Calculations with PBE in VASP were used to find the pressure at which Mg3BiAs (Cmme) has a density of 4.451 g/cm³, within 0.030 g/cm³. The settings at which runs are possible are limited to 0, 1, 2 and 4 GPa.

A value of 4.338 g/cm³ was obtained from the first run, at 0 GPa.

It is known that pressure raises the density. With the current value too low, the search was therefore moved to 1 GPa, where 4.457 g/cm³ was found.

This agrees with the target of 4.451 g/cm³ within the tolerance. In total, two runs were made.